Among 12 crystals of space group C2/m, one with a formation energy of −2.645 eV/atom, within 0.100 eV/atom, is sought. Calculations use HSE06 in the unnamed plane-wave code, one candidate per run. For each candidate, the volume per atom is available from earlier calculations. The values are as follows.

```
candidate    volume per atom (Å³)
GeSn2Se4                   25.920
Y2ScCu3O6                  14.442
Co2As2O7                   12.011
Sn5PbS6                    24.685
Ca3Nb2O8                   14.709
AlGa2Cu3S6                 19.176
Sc3Ga4InO12                11.114
AlWSe4                     21.456
MgNb2O6                    12.361
Y3Sc2GaN6                  12.704
Ba2TaBiO6                  15.684
Sn2Te5                     36.638
```

Earlier results for crystals of space group C2/m show that those with a larger volume per atom mostly have a higher formation energy. This guides the choice of the next candidate.

The first candidate is Co2As2O7, with a formation energy of −1.414 eV/atom.

Sc3Ga4InO12 follows, chosen for its smaller volume per atom of 11.114 Å³. Result: −2.577 eV/atom.

That meets the target within the tolerance. This crystal is the one sought, and the search ends here.